The task is to find the strain along [010] under uniaxial stress at which NaY2ScS4 (C2/m) has a volume per atom of 20.41 Å³, within 0.03 Å³. For this, calculations are made with PBE in the unnamed plane-wave code. It should be kept in mind that runs are possible at -3, -1.5, 0, +1.5 and +3 % and at no other settings.

At 0 %, the first run gives 20.54 Å³.

The result obtained so far is too high. This can be corrected by using the fact that stretching a crystal usually gives it more volume. On that basis -1.5 % is chosen, giving 20.40 Å³.

The result is close enough to the target, 20.41 Å³, and no further runs are needed. In total, two runs were made.